This experiment determines, with PBEsol in VASP, the biaxial strain in the (010) plane at which LaBi2 (Cmce) has an in-plane stress within 0.20 GPa of 1.88 GPa. No setting other than -2, -1, +1 and +2 % can be used in the runs.

An initial run at -2 % returns -2.37 GPa. The current result is too low. It is known that more stretching needs more tensile stress, so the search moves to -1 %, where the value is -1.12 GPa. The last two runs, joined by a straight line, place the target at about +1.4 %. At +1 %, the nearest setting available, the result is 1.05 GPa. A straight line through the last two runs reaches the target at about +1.8 %. The nearest available setting is +2 %, which gives 2.00 GPa. The value is within the tolerance, which ends the search after four runs.